Target density of states near the Fermi level: a search through crystals of space group P-6m2

Which of 9 crystals of space group P-6m2 reaches a density of states near the Fermi level of 0.74 states/eV per atom? A deviation of up to 0.02 states/eV per atom is accepted. The candidates are calculated one after the other, using TPSS in VASP. The calculations used structures relaxed earlier with PBEsol.

The following table gives each candidate with its mean atomic mass, known beforehand.

| candidate | mean atomic mass (u) |
|---|---|
| VMoN2 | 44 |
| PtRu3 | 125 |
| IrRu5 | 116 |
| LaGaIn | 108 |
| Sc2CuGeN4 | 35 |
| CoRu5 | 94 |
| BaY2Zr | 102 |
| CrFeB4 | 25 |
| RhRu5 | 101 |

Among crystals of space group P-6m2, a higher mean atomic mass mostly goes with a higher density of states near the Fermi level. Earlier results show this. The search uses it as a guide.

First, PtRu3 is tried. Its density of states near the Fermi level is 1.05 states/eV per atom. Too high. The next pick is CoRu5, whose mean atomic mass is lower, at 94 u. It gives 0.88 states/eV per atom. The last result is too high. A crystal with a lower mean atomic mass is next. This is VMoN2, with a mean atomic mass of 44 u. It gives 0.41 states/eV per atom. Outcome: no crystal found. Range expected for the mean atomic mass: 44 u to 94 u. This range follows from the results so far and the search rule. No untried candidate lies within it. Closest result: 0.88 states/eV per atom, obtained for CoRu5. Runs made in total: three runs.